Which of 10 crystals that contain zinc has an elastic constant C13 of 28.0 GPa, within 0.9 GPa? The elastic constant C13 is calculated with r2SCAN+D3(BJ) in GPAW 26.7.0, one candidate at a time. Earlier calculations give the volume per atom of each candidate:

| candidate | structure | volume per atom (Å³) |
|---|---|---|
| ZnSe | wurtzite | 22.205 |
| ZnHg2Te2S | P3m1 | 29.446 |
| Zn4TeS3 | P3m1 | 21.191 |
| ZnCd2Te2S | P3m1 | 29.023 |
| ZnHgSe2 | P6_3mc | 25.514 |
| Zn3HgSe2S2 | P3m1 | 22.288 |
| Zn2SeS | P-4m2 | 20.653 |
| ZnHgS2 | P6_3mc | 22.256 |
| ZnCl2 | P4_2/nmc | 23.458 |
| ZnCdTe2 | P3m1 | 30.987 |

Earlier results for crystals that contain zinc show that those with a larger volume per atom mostly have a lower elastic constant C13. This guides the choice of candidates.

Run 1: ZnSe, with an elastic constant C13 of 38.6 GPa.

This is too high, so the next candidate has a larger volume per atom: ZnHgSe2, with 25.514 Å³. It gives 42.0 GPa.

The result for ZnHgSe2 moved away from the target, against the rule of thumb. The volume per atom alone does not decide the outcome. The search continues. Since the value is above the target, the search moves to a larger volume per atom. ZnHg2Te2S, at 29.446 Å³, yields 35.8 GPa.

Since the value is above the target, the search moves to a larger volume per atom. ZnCdTe2, at 30.987 Å³, yields 28.6 GPa.

With this result inside the tolerance, the crystal is identified and the search is complete after four runs.